Goal: among 10 crystals of three elements, one with a minimum direct gap of 2.31 eV, within 0.10 eV. I run HISS in the unnamed code on the candidates one after the other. I list the known mean atomic mass of every candidate here:

| candidate | structure | mean atomic mass (u) |
|---|---|---|
| YCuTe2 | I-42d | 101.91 |
| Al3InSb4 | Pmm2 | 85.35 |
| AlCuS2 | I-42d | 38.66 |
| LiNbO2 | P6_3/mmc | 32.96 |
| Be4CdTe5 | I-4m2 | 78.65 |
| ZnCd3Se4 | P3m1 | 89.81 |
| CdGeP2 | I-42d | 61.75 |
| GaAgO2 | R-3m | 52.40 |
| InCuTe2 | I-42d | 108.39 |
| ScNbO4 | P2/c | 33.64 |

Among crystals of three elements, a higher mean atomic mass has mostly gone with a smaller minimum direct gap in earlier results, so I let that guide the choice.

For AlCuS2, the first candidate, the result is 3.70 eV. To bring the value down I chose CdGeP2, whose mean atomic mass of 61.75 u is higher. Its result is 2.25 eV. That matches 2.31 eV within tolerance, so I have my crystal.